Selection among point defects in crystals that contain zinc by maximum gap near the Fermi level

Target: maximum gap near the Fermi level = 2.6 eV ± 0.1 eV. Candidates: 8 point defects in crystals that contain zinc. Method: r2SCAN+SOC in the unnamed code, one candidate per run.

Known distance to the site's neighbours of the candidates (earlier calculations):

```
candidate	crystal structure	defect	mean distance to neighbours (Å)
ZnGeO3	R3c	Si-doped, cell of 40 atoms	1.8275
ZnGeAs2	I-42d	Te-doped, cell of 32 atoms	2.6787
Zn2Si2As3P	C2	Ge-doped, cell of 32 atoms	2.3961
ZnS	P6_3mc	W-doped, cell of 32 atoms	2.3363
ZnTe	zinc blende	12.5% Cd	2.7774
Cu2ZnSnS4	I-4	Ti-doped, cell of 40 atoms	2.3061
Zn2GeSnN4	Pc	Ga-doped, cell of 32 atoms	1.9353
ZnSnO3	R-3	7.14% Ta	2.0058
```

Among point defects in crystals that contain zinc, a larger distance to the site's neighbours has in earlier results mostly gone with a smaller maximum gap near the Fermi level. The choice of candidates follows this rule.

The first candidate is Ti-doped Cu2ZnSnS4, with a maximum gap near the Fermi level of 0.8 eV.

The result falls short of the target. The next candidate has a smaller distance to the site's neighbours: Si-doped ZnGeO3 (1.8275 Å), giving 2.6 eV.

This crystal is the one sought, and the search ends after two runs.